A search among crystals that contain titanium for a given maximum atomic spin moment

The aim is to find, among 10 crystals that contain titanium, one whose maximum atomic spin moment is 0.24 μB within 0.05 μB. Candidates are done one at a time, with PBEsol in SIESTA. The geometries come from an earlier relaxation with PBE.

The candidates and their densities of states near the Fermi level from earlier calculations are listed in the table.

```
candidate,structure,DOS within 0.2 eV of the Fermi level (states/eV per atom)
ZrTiNbO6,P3m1,0.5
HfTiFe2H2,Amm2,0.8
TiNbO4,Cmmm,0.6
TiSi2,fluorite,1.1
TiCr2Ge6,C222,0.4
TiIn,WC type,1.5
La2TiVO6,P4/mmm,0.5
La2ScTiO6,P4/mmm,0.5
TiVMnCo,P4mm,0.9
TiMn2B6,R-3m,0.4
```

Among crystals that contain titanium, those with a higher density of states near the Fermi level mostly have a smaller maximum atomic spin moment. Earlier results show this. The search uses it. The search starts with TiIn, whose maximum atomic spin moment is 0.16 μB. This is below the target. A candidate with a lower density of states near the Fermi level is needed, and TiSi2 (1.1 states/eV per atom) is chosen. It gives 0.27 μB. This is the crystal sought. The search took two runs.